# Ga5As3N2 (C2): the share of As replaced by Sb required for a specified mean nearest-neighbour distance

Calculations with PBEsol in VASP were used to establish the share of As replaced by Sb at which Ga5As3N2 (C2) attained a mean nearest-neighbour distance of 2.16 Å, with a tolerance of 0.01 Å. The grid of settings comprised 0, 33.3, 66.7 and 100 % only.

The first run, at 0 %, gave 2.12 Å. A value that was too low came from the first run, which used an extreme setting. The remaining settings all lay on one side, so 66.7 % was taken next, with a result of 2.16 Å. The value was within the tolerance, and the search was complete after two runs.